The question is at which biaxial strain in the (001) plane the in-plane stress of NbGe2 (I4/mmm) comes to -5.9 GPa to within 0.5 GPa. It is answered by calculations with r2SCAN+D3(BJ)-ATM+SOC in the unnamed code. Calculations can be carried out at the following settings only: -1.5, -0.75, +0.75 and +1.5 %.

An initial run at -0.75 % returns -2.7 GPa. The current result is too high. It is known that more stretching needs more tensile stress, so the search moves to -1.5 %, where the value is -5.6 GPa. This meets the target of -5.9 GPa within the tolerance, and the search stops here.